To find the share of Ge replaced by Si that gives Ge3C2 (Imm2) a volume per atom of 13.69 Å³ (within 0.09 Å³), I ran VASP 6.6.1 with r2SCAN at several settings. The calculations can only be done at 0, 16.7, 66.7, 83.3 and 100 %, so those are the values to pick from.

I began with a run at 66.7 %. It came out at 12.29 Å³.

The value was too low. With one point I didn't know the direction, so I tried 0 %. That gave 13.70 Å³.

This lies within the tolerance of the target. The search took two runs.